This search finds the strain along [100] under uniaxial stress that gives WO3 (Cmcm) a volume per atom of 14.21 Å³, within 0.01 Å³. Each run is a PBE calculation in VASP 6.6.1. Only the settings -3, -2, -1 and 0 % can be computed.

The search starts at 0 %, which gives 14.38 Å³.

It is known that stretching a crystal usually gives it more volume. The value so far is too high, so the search continues with -1 %, which yields 14.32 Å³.

A straight line through the two latest results meets the target near -2.8 %, so the next run uses -3 % and gives 14.21 Å³.

The result lies close enough to 14.21 Å³, within the tolerance, and the search is complete.